The task is to find, among 12 crystals that contain cadmium, a crystal whose elastic constant C13 is 77 GPa within 3 GPa. We use MACE-MPA-0 in MACE and calculate one candidate after the other. The following table shows the formation energy for all candidates, known from earlier calculations.

```
candidate   structure  formation energy (eV/atom)
Sc2CdSi2O8      P-3c1                     -2.9169
CaLa2CdAg4     P4/mmm                     -0.2954
AlInCdO4          R3m                     -2.0318
SrCd2P2         P-3m1                     -0.6083
MnCdSe2          R-3m                     -0.4456
Cd4SiGeO8         I-4                     -1.7269
NbAlCd2S6          R3                     -0.7124
Li4CdRh2Pb        R3m                     -0.2723
CaZn2CdO4        P3m1                     -1.7513
MgCd3O4          P3m1                     -1.5143
Cd6PtRuC2      P4/mmm                      0.9205
CdSnO3            R3m                     -1.3592
```

For crystals that contain cadmium, a higher formation energy mostly goes with a lower elastic constant C13, according to earlier results. This helps us decide which candidate to try.

Starting with MnCdSe2, we get an elastic constant C13 of 48 GPa. Too low. Next is MgCd3O4, whose formation energy is lower, at -1.5143 eV/atom. Its result is 78 GPa. That is close enough to the target of 77 GPa, so the search ends with this crystal after two runs.